The target is a minimum direct gap of 3.135 eV, within 0.090 eV, among 14 crystals of space group I-4. The minimum direct gap is obtained for one candidate at a time from PBEsol calculations in Quantum ESPRESSO 7.5. Earlier calculations provide the formation energy for each candidate, as given in the following table.

```
candidate,formation energy (eV/atom)
MgAg2SiSe4,-0.4830
YGaIn2N4,-0.5059
AlInCu2Te4,-0.2382
InB4Sb4P,0.3282
AlInCu2S4,-0.6750
Al2GaInN4,-0.8828
RbLaAu4O8,-1.0420
HfSiGe2O8,-2.2858
AlInCu2Se4,-0.4968
Y2AlGaN4,-1.2235
BaSrTiSnO6,-2.7727
Si9C,0.0498
Al4As2PN,-0.6132
ZnAgAsO4,-1.0341
```

The choice is guided by earlier results for crystals of space group I-4, in which those with a higher formation energy mostly have a smaller minimum direct gap.

Starting with AlInCu2S4, the calculation gives a minimum direct gap of 0.773 eV. The result lies below the target. Moving to a lower formation energy, the next candidate is BaSrTiSnO6, at -2.7727 eV/atom, and it gives 3.111 eV. This identifies the crystal sought, after two runs.